**Which of the crystals that contain lead has the wanted formation energy: work so far**

This search covers 9 crystals that contain lead. The aim is a formation energy of -2.32 eV/atom, with a tolerance of 0.09 eV/atom, and the formation energy is computed with SevenNet-0 in SevenNet 0.13.0 for one candidate at a time.

Previous calculations supply the mean nearest-neighbour distance of each candidate. They are summarised in the following table.

```
candidate    structure  mean nearest-neighbour distance (Å)
Sn2Pb3Se3S2       R-3m                                3.018
Ti2Pb2P3F3        Pmmm                                2.340
BaZrSnPbO6        P4mm                                2.217
Au2PdPbO4        I-4m2                                2.222
Pb3Se2S           Immm                                3.045
Ge3Sn2Pb3           Pm                                2.764
Pb2Br2O           Cmmm                                2.765
FePdSn2Pb2          C2                                2.850
ZrTiPb2O6        Fm-3m                                2.173
```

A useful guide comes from earlier results for crystals that contain lead: where the mean nearest-neighbour distance is larger, the formation energy is mostly higher as well.

The search begins with Sn2Pb3Se3S2, with a formation energy of -0.50 eV/atom. That is too high, so the next candidate should have a smaller mean nearest-neighbour distance. We chose Ti2Pb2P3F3, whose mean nearest-neighbour distance is 2.340 Å, and it gives -1.44 eV/atom. Too high. We therefore moved to a smaller mean nearest-neighbour distance and took ZrTiPb2O6, with 2.173 Å. It yields -2.37 eV/atom. This time the result is within the tolerance: ZrTiPb2O6 has -2.37 eV/atom, found after three runs.